Using Quantum ESPRESSO 7.5 with PBE, the maximum zone-centre phonon frequency without LO shift is calculated for one candidate at a time, to find which of 12 crystals of space group P-6m2 has a value of 683.18 cm⁻¹, within 30.00 cm⁻¹.

The following table shows the volume per atom of the candidates, which is known from earlier calculations.

| candidate | volume per atom (Å³) |
|---|---|
| HfTiN2 | 10.7 |
| TiNbN2 | 10.2 |
| Nb3CN2 | 11.1 |
| BaPbP | 32.7 |
| Ti2BrN | 13.8 |
| Y2Te2Se | 36.1 |
| Rb3BrCl2 | 39.3 |
| Sc2BeP2Te | 24.3 |
| Sr2AgAuBi2 | 30.8 |
| Sc2BeP2Se | 22.4 |
| Be2GaN2Cl | 10.1 |
| In3I2Br | 41.5 |

Earlier results for crystals of space group P-6m2 show that those with a larger volume per atom mostly have a lower value of the maximum zone-centre phonon frequency without LO shift. This was used to guide the choice of candidates. Ti2BrN is calculated first, with a result of 397.28 cm⁻¹. This is too low, so the next candidate has a smaller volume per atom: Be2GaN2Cl, with 10.1 Å³. It gives 782.61 cm⁻¹. The last two results give a straight line. The target lies at a volume per atom of about 11.1 Å³. Of the candidates left, Nb3CN2 is closest (11.1 Å³). It gives 654.11 cm⁻¹. The result is within the tolerance, which means this crystal is the answer, found after three runs.